This study searches among 13 crystals that contain sodium for one with a minimum direct gap of 4.5 eV, to within 0.2 eV, calculating candidates one by one with PBEsol in Quantum ESPRESSO.

Earlier calculations provide the formation energy for every candidate. These values are collected in the following table.

| candidate | structure | formation energy (eV/atom) |
|---|---|---|
| Na2Li2I2O | I4/mmm | -1.445 |
| NaAgBrCl | R3m | -1.072 |
| NaYF4 | R-3m | -3.673 |
| NaAlTe2 | I4/mcm | -0.649 |
| Na3TaNb2O9 | Cm | -2.602 |
| RbNaO | P4/nmm | -0.848 |
| NaLiAl2O4 | C2/m | -2.673 |
| BaNa2MgP2O8 | P-3m1 | -2.647 |
| Na4H3F | Pm-3m | -0.837 |
| Na2ZrMoO6 | R3 | -2.453 |
| NaLaZr2O6 | Cm | -3.221 |
| Cs2NaLaCl6 | Fm-3m | -2.199 |
| Na6ICl5 | Cmmm | -1.742 |

Earlier results for crystals that contain sodium show that those with a higher formation energy mostly have a smaller minimum direct gap. This trend guides the choice of the next candidate.

1. The first candidate is RbNaO, and its minimum direct gap comes out as 1.0 eV.
2. The result lies below the target, so the next choice is NaLiAl2O4, with a lower formation energy of -2.673 eV/atom. This gives 5.5 eV.
3. A straight line through the last two results puts the target at a formation energy of about -2.267 eV/atom. Of the crystals left, Cs2NaLaCl6 comes nearest (-2.199 eV/atom), and it gives 5.1 eV.
4. Joining the last two results with a straight line points to a formation energy of about -1.488 eV/atom. Among those still untried, Na2Li2I2O (-1.445 eV/atom) is nearest, and its result is 3.2 eV.
5. A straight line through the last two results puts the target at a formation energy of about -1.961 eV/atom. Of the candidates left, Na6ICl5 (-1.742 eV/atom) comes nearest, and it gave 4.4 eV.

This crystal is therefore the one that was looked for, and the search ends here.